10 crystals of three elements are candidates. Goal: effective hole mass 0.331 mₑ within 0.070 mₑ. The effective hole mass of each is computed in turn with r2SCAN+D3(BJ) in VASP.

Previously calculated minimum direct gaps of the candidates are as follows.

\begin{tabular}{lrr}
\hline
candidate & structure & minimum direct gap (eV) \\
\hline
W2Se3S & C2/m & 1.533 \\
Ca2AuP & Heusler & 0.745 \\
AsTeI & P3m1 & 1.264 \\
Sb4Se3S3 & P2\_1/m & 1.187 \\
Si3GeO8 & I-42m & 4.956 \\
W4Se5S3 & Pm & 1.447 \\
ZrSeS2 & Pm & 1.252 \\
WAsBr & P6\_3mc & 1.169 \\
SrCaBr4 & P4/nmm & 4.163 \\
TiPtS4 & P2/m & 0.797 \\
\hline
\end{tabular}

The choice relies on earlier results for crystals of three elements: where the minimum direct gap is larger, the effective hole mass is mostly larger. First candidate: Sb4Se3S3. Its effective hole mass is 0.833 mₑ. Above target. Ca2AuP, whose minimum direct gap is smaller at 0.745 eV, gives 0.101 mₑ. By a linear estimate from the last two results, the target lies at about 0.884 eV in minimum direct gap. Next is TiPtS4 (0.797 eV): 0.589 mₑ. No remaining candidate has a minimum direct gap between 0.745 eV and 0.797 eV, the range implied by the results so far and by the search rule. The search therefore ends without a match. Closest value: 0.101 mₑ, for Ca2AuP.